Among 14 crystals that contain titanium, the search looks for one with a volume per atom of 12.930 Å³ (within 0.400 Å³). Each candidate is calculated separately with PBE in VASP.

The table below lists the mean atomic mass of each candidate, which was known before the search began.

| candidate | structure | mean atomic mass (u) |
|---|---|---|
| Ti2Ru3W | P4/mmm | 97.13 |
| ZrHfTiSe6 | P3m1 | 87.93 |
| TiIn | P4/mmm | 81.34 |
| TiAl3C3 | P6_3/mmc | 23.55 |
| La2Ti2O7 | Cmc2_1 | 44.14 |
| Ti8V2CuSn6 | P-31m | 74.15 |
| HfTiSi2 | Cmmm | 70.63 |
| Ti4CoSn2 | I4/mcm | 69.69 |
| Ti3NbC4 | R-3m | 35.57 |
| TiPd2PtSi4 | Pm | 71.02 |
| TiNbCN | P3m1 | 41.70 |
| TiWC2 | P4/mmm | 63.93 |
| TiSnO3 | cubic perovskite | 42.91 |
| ZrTi5O6 | P-6 | 35.55 |

Earlier results for crystals that contain titanium show that those with a higher mean atomic mass mostly have a larger volume per atom. This guides the choice of candidates.

The search starts with TiNbCN, whose volume per atom turns out to be 10.873 Å³. That is below the target. The next candidate therefore has a higher mean atomic mass: La2Ti2O7, at 44.14 u, which gives 12.996 Å³. The search stops here, since this crystal is the one that was looked for.